**Finding a crystal with a given minimum direct gap among crystals that contain nitrogen**

This page records a search among 10 crystals that contain nitrogen for a minimum direct gap of 4.309 eV, with a tolerance of 0.100 eV. Each candidate is calculated in turn with LDA in VASP.

We already have the mean nearest-neighbour distances of all the candidates from earlier work:

```
candidate   structure  mean nearest-neighbour distance (Å)
GaAlN2            R3m                                 1.89
Sc2Ga2InN5       R-3m                                 2.17
ScIn3N4            Cm                                 2.11
Zr3N4           Fd-3m                                 2.11
La2Sc2InN5       C2/m                                 2.29
AlB2N3           P3m1                                 1.60
AlBAsN          P-6m2                                 1.87
GaNO4          P3_121                                 1.45
ScAlN2          P-6m2                                 2.02
AlGaInN3         P2_1                                 1.93
```

Previous results for crystals that contain nitrogen point to a trend: a larger mean nearest-neighbour distance mostly comes with a smaller minimum direct gap. The search follows this trend.

The first candidate is La2Sc2InN5, and its minimum direct gap comes out as 0.857 eV. The result is too low. Choosing a smaller mean nearest-neighbour distance, we take AlB2N3, whose mean nearest-neighbour distance is 1.60 Å, and get 4.082 eV. The linear estimate from the last two results is a mean nearest-neighbour distance of about 1.55 Å. The closest remaining candidate is GaNO4, at 1.45 Å, which gives 4.365 eV. This crystal is the one sought, which ends the search after three runs.